At which share of In replaced by Sc does the mean nearest-neighbour distance of InN (rock salt) reach 2.2796 Å, within 0.0050 Å? PET-OMAD-S calculations in UPET answer this. You can run the calculation at 0, 25, 50, 75 and 100 %, but at no other setting.

A first calculation at 25 % yields 2.3064 Å. The value is too high, and with only one run the direction is open, so a second run is made at 75 %. Result: 2.2591 Å. A linear estimate based on the last two runs gives about 53 %. The closest setting available is 50 %, with 2.2767 Å. That meets the target 2.2796 Å within the tolerance. Search complete after three runs.